I searched for the share of In replaced by Al at which the calculated band gap of Sc3In2N5 (R-3m) equals 0.989 eV within 0.040 eV. All runs used PBE in SIESTA 5.4.2. I took the structures from an earlier relaxation with PBEsol. Only a fixed set of settings could be run, namely 0, 25, 50, 75 and 100 %.

My first calculation was made at 75 % and gave 0.724 eV.

Too low a value and no indication of direction led to a second run, at 100 %, which yielded 0.441 eV.

According to a linear estimate, the target lies at about 52 %. The run at 50 %, as close to this as the settings allow, gave 0.966 eV.

Since this value lies within the tolerance, no further runs were needed, and the search took three runs in total.

The runs described above are listed below in the order in which I carried them out.

```
share replaced (%)  band gap (eV)
75                          0.724
100                         0.441
50                          0.966
```